## Screening crystals of three elements for a target effective electron mass

Which of 13 crystals of three elements has an effective electron mass of 0.507 mₑ, to within 0.010 mₑ? The effective electron mass is calculated with LDA in CP2K 2026.2, one candidate at a time. The crystal structures had been relaxed beforehand with PBEsol. We begin with the band gap of each candidate, known from previous calculations and set out below.

```
candidate         band gap (eV)
ScBiO3 (Cc)                 2.5
ScGaO3 (R3c)                3.8
Sc2GaN3 (C2/m)              0.6
Ga3In2N5 (C2)               0.7
Sc2AlN3 (Cmc2_1)            0.7
Rb6TeSe2 (Immm)             1.7
AlSbO4 (P3_121)             2.6
Mg6SeS5 (P3m1)              2.4
Sc3In2N5 (C2/m)             1.3
Si5GeN8 (Pm)                4.0
ScInN2 (C2/m)               1.4
YAl4N5 (I4/m)               2.3
GaInO3 (R32)                1.5
```

Previous results for crystals of three elements suggest that a larger band gap generally accompanies a larger effective electron mass. The choice of candidate is guided by this. We begin with ScGaO3, and its effective electron mass is found to be 0.494 mₑ. The target has not been reached, and so the next choice is Si5GeN8, with a larger band gap (4.0 eV). This gives 0.505 mₑ. With this result we have found the crystal sought, and the search ends.